## Selecting among crystals of space group C222 by mean nearest-neighbour distance

To find which of 14 crystals of space group C222 has a mean nearest-neighbour distance of 1.96 Å within 0.05 Å, candidates are calculated singly with PET-MAD-S 1.6 in UPET.

The mean atomic mass is already known for each candidate:

```
candidate,mean atomic mass (u)
Al8Cu3Ru,42.30
Ga5Pb3,121.28
CuAgSn8,112.11
TiNb2Si6,44.69
In3SbP2,88.03
Si2Ge3Sn,65.46
Ga2In4As4PN,78.62
Al8Cu2AgAu,53.98
HfSi2O6,36.74
TiSi2O6,22.23
V2O,39.29
Sc4GeSnTe8,99.43
ZrSi2O6,27.04
Hf2TiWSi8,67.78
```

Earlier data on crystals of space group C222 show that the mean nearest-neighbour distance is mostly larger where the mean atomic mass is higher. This holds for crystals of space group C222 and directs the search. The first candidate is CuAgSn8, with a mean nearest-neighbour distance of 2.79 Å. The target lies below this value, so Al8Cu2AgAu, at a lower mean atomic mass of 53.98 u, is calculated next: 2.58 Å. The result exceeds the target. TiSi2O6, whose mean atomic mass is lower at 22.23 u, follows and gives 1.64 Å. By a straight line through the two latest results, the target lies near a mean atomic mass of 33.04 u. The nearest remaining candidate is HfSi2O6, with 36.74 u, which gives 1.65 Å. This is too low, so a crystal with a higher mean atomic mass is next: TiNb2Si6, at 44.69 u. It gives 2.55 Å. A linear estimate from the last two results gives a mean atomic mass of about 39.48 u. Of the remaining candidates, V2O (39.29 u) is closest. It yields 1.97 Å. This crystal satisfies the target, and no further candidates are needed.